This section seeks the biaxial strain in its plane at which BiSbSe3 (single layer) attains an electron affinity of 5.38 eV, to within 0.02 eV, using SCAN as implemented in VASP. Before these calculations were carried out, the crystal structures had been relaxed with a different method, PBE. Calculations are available only at 0, +1, +2 and +3 %, so the answer can be given only in terms of these settings.

At 0 %, the initial run produces 5.08 eV. With the first run at one end of the range producing a value that was too low, only settings lying on one side were left to examine. Of these, +1 % came next, and the result was 5.23 eV.

A linear estimate based on the last two runs puts the target near +2.0 %. Since the closest setting available is +2 %, the run is made there, with a result of 5.38 eV. The result is thus within the tolerance, which concludes the search after three runs.

The runs described above are collected in the table below, in the order in which they were carried out.

```
strain (%)  electron affinity (eV)
0                             5.08
1                             5.23
2                             5.38
```